Which of these 10 crystals that contain carbon comes to a band gap of 6.3 eV, within 0.3 eV? Each is calculated in turn with optB88-vdW using VASP. Known from earlier work, the mean nearest-neighbour distance of each candidate is shown below.

```
candidate         mean nearest-neighbour distance (Å)
GeC (P3m1)                                       2.01
NbC (rock salt)                                  2.26
Se2C (Cmce)                                      1.71
K2PtC2 (P-3m1)                                   2.10
Hf2CO (R-3m)                                     2.27
PtSi2SnC2 (Imm2)                                 2.01
CO2 (rutile)                                     1.17
Ge7Sn3C2 (Cm)                                    2.31
TiNbAlC (P-6m2)                                  2.32
CO2 (Cmce)                                       1.17
```

For crystals that contain carbon, previous calculations show a trend: as the mean nearest-neighbour distance rises, the band gap mostly falls. A larger mean nearest-neighbour distance therefore suggests a smaller band gap. The calculation for NbC, the first candidate, gives 0.0 eV. The last value is too low. A smaller mean nearest-neighbour distance points to CO2 (rutile), at 1.17 Å, which gives 6.4 eV. This result lies within the tolerance, which identifies the crystal being searched for.